Which of these 11 crystals that contain palladium reaches a mean nearest-neighbour distance of 2.798 Å, within 0.020 Å? Candidates are calculated singly with SevenNet-0 in SevenNet.

For each candidate, the mean atomic mass is given:

| candidate | mean atomic mass (u) |
|---|---|
| NaPd4Sb2 (R-3m) | 98.9 |
| FePdSnPb3 (C2) | 150.4 |
| Fe3Co4Pd4Pt (Pmm2) | 85.3 |
| CoNi2PdSi8 (Pmm2) | 42.3 |
| TaPd (CsCl type) | 143.7 |
| MnNiPdPt (Pmmm) | 103.8 |
| FePd (NiAs type) | 81.1 |
| NiPdSiGe (P4mm) | 66.5 |
| CoNiPd2Si8 (Pmmm) | 46.3 |
| Au2PdPt (P2/m) | 173.9 |
| PdSi (P4/nmm) | 67.3 |

Earlier results for crystals that contain palladium show mean atomic mass and mean nearest-neighbour distance mostly rising together: a higher mean atomic mass, a larger mean nearest-neighbour distance. The next candidate is chosen accordingly.

We start with NaPd4Sb2: 2.739 Å.

Too low, so the next pick has a higher mean atomic mass: MnNiPdPt, 103.8 u, giving 2.672 Å.

The result for MnNiPdPt moved away from the target, against the rule of thumb, so mean atomic mass is not all that counts. The search goes on. Since the value is too low, TaPd follows, its mean atomic mass being higher at 143.7 u. It yields 2.810 Å.

This crystal meets the tolerance and ends the search.